## Choosing from crystals that contain indium on the basis of Drude plasma energy

This entry seeks a crystal with a Drude plasma energy of 8.29 eV, within 0.10 eV, among 9 crystals that contain indium. Each candidate is calculated in turn with r2SCAN, using the unnamed code. The table below lists the Fermi velocity for each candidate, taken from earlier calculations.

```
candidate             mean Fermi velocity (×10⁵ m/s)
InCuPd2 (P3m1)                                   6.2
InAu3 (I4/mmm)                                  12.1
In2Cd (antifluorite)                            13.6
In2Co (P4/mmm)                                   5.1
Ti2InW (P4/mmm)                                  3.6
InTe (rock salt)                                 9.7
InBP2 (R-3m)                                     9.5
In2Rh (antifluorite)                             8.9
InCuPd2 (P-6m2)                                  7.0
```

In earlier results for crystals that contain indium, those with a higher Fermi velocity have mostly shown a higher Drude plasma energy. The search makes use of this.

1. The search begins with In2Co, which gives 5.20 eV.
2. With the result below the target, InAu3 follows, having a Fermi velocity of 12.1 ×10⁵ m/s, which is higher. Its result is 8.26 eV.

That result is within the tolerance, and this crystal is therefore the one sought.